Finding a crystal with a chosen elastic constant C12 among crystals of four elements

Question: which of 12 crystals of four elements has an elastic constant C12 of 114.5 GPa, within 5.0 GPa? The elastic constant C12 is calculated one candidate at a time with PBEsol in VASP 6.6.1.

Known formation energies of the candidates, from earlier calculations:

```
candidate   structure  formation energy (eV/atom)
LiGaPb2O6       P-31m                     -1.1962
In4SbAs2P       P-42m                     -0.1407
Zn2HgTe2Se      I-4m2                     -0.3591
AlGaAu2O4        R-3m                     -1.6061
Ba2ZnMoO6       Fm-3m                     -2.4832
CsRbMnH6        F-43m                     -0.1123
BeAg2PbS4       I-42m                     -0.3069
Mg2HfTiO6          R3                     -3.1786
ZnAl2SiAs4      I-42m                     -0.2954
BaTaAsO2       P4/mmm                     -1.8981
Cs2TaNbO6       Fm-3m                     -2.4625
CsRbZrI6        F-43m                     -1.4393
```

Among crystals of four elements, a higher formation energy has mostly gone with a lower elastic constant C12 in earlier results. The search uses this to pick candidates. First candidate: CsRbZrI6, elastic constant C12 8.9 GPa. Below target. Next is Mg2HfTiO6, with a lower formation energy of -3.1786 eV/atom: 142.9 GPa. Linear estimate: target near formation energy -2.8100 eV/atom. Ba2ZnMoO6, at -2.4832 eV/atom, is closest among those left and gives 113.6 GPa. The result is close enough to 114.5 GPa, and the search ends with this crystal.